The aim was a strain normal to the plane of -1.348 % for BaTiGe (P4/nmm), within 0.100 %, by varying the biaxial strain in the (001) plane. Calculations used PBE in VASP. Only -1.6, -0.8, +0.8 and +1.6 % are available as settings for the runs.

Starting at -0.8 %, we obtain 0.611 %.

The current result is too high. Because a crystal that is stretched in a plane usually gets thinner across it, the search moved to +1.6 %, which gave -1.289 %.

This lies within the tolerance, which ends the search after two runs.